Selecting from crystals of space group Amm2 by volume per atom

The target is a volume per atom of 20.540 Å³, within 0.900 Å³, among 12 crystals of space group Amm2. Each candidate is calculated separately with WC in SIESTA. Known values of mean atomic mass for the candidates:

| candidate | mean atomic mass (u) |
|---|---|
| Hf3Ta5N8 | 97.02 |
| Ta3VO10 | 53.84 |
| MgCd3Te4 | 108.99 |
| MgCd3S4 | 61.22 |
| AlGa7Au4 | 108.58 |
| ZrHfCo4Si2Ge2 | 70.69 |
| BaZr2SnO6 | 53.45 |
| KYHf2Te6 | 125.06 |
| Ta3NbO10 | 56.84 |
| Ta2NbVO10 | 47.55 |
| In3Ag2Au | 126.19 |
| BaTi2SnO6 | 44.78 |

For crystals of space group Amm2, earlier results link a higher mean atomic mass to a larger volume per atom in most cases, which guides the choice of candidate.

1. For Ta3VO10, the first candidate, the volume per atom is 16.211 Å³.
2. The value is too low, so ZrHfCo4Si2Ge2 is tried next for its higher mean atomic mass of 70.69 u. It gives 13.741 Å³.
3. Moving to ZrHfCo4Si2Ge2 took the result away from the target, so the mean atomic mass is only a rough guide. The search goes on. Since the value is too low, the search moves to a higher mean atomic mass. For Hf3Ta5N8, with 97.02 u, 10.848 Å³ is obtained.
4. Against the rule of thumb, Hf3Ta5N8 moved the result away from the target. The mean atomic mass alone does not decide, and the search continues. Since the value is too low, a candidate with a higher mean atomic mass is chosen next. This is In3Ag2Au, whose mean atomic mass is 126.19 u, and its result is 20.192 Å³.

Being close enough to 20.540 Å³, this crystal ends the search.